Searching crystals of space group C2/m that contain oxygen for a target net spin moment per atom

Among 10 crystals of space group C2/m that contain oxygen, we look for one whose net spin moment per atom equals 0.245 μB to within 0.020 μB. The net spin moment per atom is calculated with vdW-DF-cx in SIESTA 5.4.2, one candidate after another.

The table below gives the mean nearest-neighbour distance of every candidate, taken from earlier calculations.

```
candidate     mean nearest-neighbour distance (Å)
Ba3CdFe2O6                                   2.16
Ba2LaRuO6                                    2.16
Li2IrO3                                      1.89
Ba2SrCdFe2O6                                 2.14
ScFeBi2O6                                    2.02
AlFeBi2O6                                    2.00
Sr3CdFe2O6                                   2.11
NiCuO2                                       1.86
FeRuBi2O6                                    2.04
FeCuO2                                       1.88
```

Within crystals of space group C2/m that contain oxygen, earlier results show that a larger net spin moment per atom is mostly found together with a larger mean nearest-neighbour distance, and we let this guide the choice.

The search opens with FeRuBi2O6, whose calculated net spin moment per atom is 0.441 μB.

This is too high, so a crystal with a smaller mean nearest-neighbour distance is chosen next: FeCuO2, with a mean nearest-neighbour distance of 1.88 Å. It gives 0.000 μB.

If we draw a straight line through the last two results, the target falls at a mean nearest-neighbour distance of roughly 1.97 Å. The closest remaining candidate is AlFeBi2O6, at 2.00 Å, which yields 0.234 μB.

The result lies close enough to the target of 0.245 μB, and this crystal is therefore the one sought.